### Searching crystals of space group Pm for a given formation energy

The target is a formation energy of -0.624 eV/atom, with a tolerance of 0.009 eV/atom, among 8 crystals of space group Pm. Each candidate is calculated separately with SevenNet-l3i5 in SevenNet 0.13.0. For each candidate, the mean nearest-neighbour distance from earlier calculations is as follows.

```
candidate   mean nearest-neighbour distance (Å)
NiPd3Si3Ge                                 2.42
TiIrRu2Si4                                 2.48
NiPdPt2Ge4                                 2.47
NiRuSiGe                                   2.40
ScGa2BN4                                   1.78
Pd3PtGe4                                   2.51
CoNiPt2Si4                                 2.33
TiTaNbC3                                   2.21
```

Earlier results for crystals of space group Pm show that those with a larger mean nearest-neighbour distance mostly have a higher formation energy. That guides the choice of the next candidate.

First up is TiTaNbC3. Its formation energy comes out at -0.733 eV/atom. The last result lies below the target. Going to a larger mean nearest-neighbour distance, the choice is NiPd3Si3Ge with 2.42 Å, giving -0.488 eV/atom. Linearly, the last two results point to a mean nearest-neighbour distance near 2.30 Å. The next candidate is CoNiPt2Si4, whose mean nearest-neighbour distance of 2.33 Å is nearest, and it gives -0.619 eV/atom. That is within the tolerance, so this crystal is the one being looked for.